Target: a band gap of 3.037 eV for ZrHfTiGeO8 (I-4), within 0.010 eV. The biaxial strain in the (001) plane is varied in PBE runs with VASP. We can run at 0, +1, +2 and +3 % only.

At 0 %, the first run gives 3.176 eV. Because the first run already sits at the end of the available range and its result is too high, the search continues on the one remaining side with +2 %, which yields 3.031 eV. This meets the target of 3.037 eV within tolerance, and no further runs are needed. An interpolation between runs gives about +1.92 % for exactly 3.037 eV.